Question: at which strain along [010] under uniaxial stress does the density of Ta2WCN2 (Amm2) reach 14.237 g/cm³, within 0.020 g/cm³? I answer it with PET-OMAD-S calculations in UPET 0.3.1. I can only run the calculations at -3, -1.5, 0, +1.5 and +3 %.

First run at 0 %: 14.411 g/cm³.

Stretching a crystal usually lowers its density. With the current value too high, that points me to +1.5 %, and the run there gives 14.324 g/cm³.

Drawing a straight line through the last two results, I expect the target near +3.0 %. I run the closest setting, +3 %, and get 14.238 g/cm³.

Close enough to 14.237 g/cm³. I stop the search after three runs.